Finding the thickness of a film with (010) faces that gives MgZn2O3 (Imm2) a chosen electron affinity

The thickness of a film with (010) faces is adjusted until the electron affinity of MgZn2O3 (Imm2) lies within 0.03 eV of 4.66 eV. Each run uses PBE as implemented in GPAW. Each calculation must use one of the settings 4.9, 9.8, 14.7 and 19.6 Å. Settings outside this list are not available.

The initial setting is 14.7 Å. It gives 4.54 eV. The value falls short of the target. A second setting, 9.8 Å, is tried to see how the result responds. It gives 4.39 eV. The change led away from the target. Reversing direction, the next run is at 19.6 Å. It gives 4.64 eV. With this result, the target of 4.66 eV is met within the tolerance. The search is complete.